We sought, among 9 crystals that contain boron, one with a density of 3.92 g/cm³, within 0.20 g/cm³. The density was calculated for one candidate at a time, using MACE-MPA-0 in MACE 0.3.16.

Known values of the mean atomic mass for all candidates are given in the following table.

```
candidate,mean atomic mass (u)
AlIn2BN4 (Pm),40.4
TaMoB4 (Pmmm),53.4
GePbB2C (Ima2),62.7
FeW2B2 (Immm),89.0
LaBN2 (P-1),44.4
LaB6 (Pm-3m),29.1
Ga2BC2 (I4/mmm),34.9
Al2NiB6 (R-3m),19.7
AlIn2B3N6 (Cm),31.1
```

For crystals that contain boron, earlier results indicate that the density is mostly higher where the mean atomic mass is higher. This served as a guide in the search.

The first candidate, TaMoB4, gives a density of 9.84 g/cm³. With the value above the target, we turned to Al2NiB6, whose mean atomic mass is lower at 19.7 u, giving 3.98 g/cm³. No other candidates were needed, because this crystal meets the target of 3.92 g/cm³ within the tolerance.